For Ba2Tl2CuO6 (I4/mmm), the volume per atom should reach 15.540 Å³, within 0.005 Å³. The task is to find the strain along [001] under uniaxial stress at which this happens. Each run is a PET-OMAD-S calculation in UPET. The set of possible settings is -1.5, -1, -0.5 and 0 %, and no others can be run.

A first run is made at 0 %. It gives 15.646 Å³. So far the result is too high. Since stretching a crystal usually gives it more volume, the next setting should be -1 %. The run with -1 % gives 15.576 Å³. I drew a straight line through the last two results. It meets the target at about -1.51 %. The nearest setting is -1.5 %, which gives 15.543 Å³. The target of 15.540 Å³ is met within the tolerance. The search took three runs.